Goal: the biaxial strain in the (001) plane at which the volume per atom of Sr2ZrO4 (I4/mmm) reaches 15.784 Å³, within 0.030 Å³. Calculations use r2SCAN in GPAW 26.7.0. Calculations can be done for 0, +0.8, +1.6 and +2.4 % and for no other settings.

At +0.8 %, the first calculation gives 15.608 Å³. The result is too low. From physics, stretching a crystal usually gives it more volume. That points to +1.6 % as the next setting. +1.6 % gives 15.780 Å³. This is close enough. The search is complete after two runs.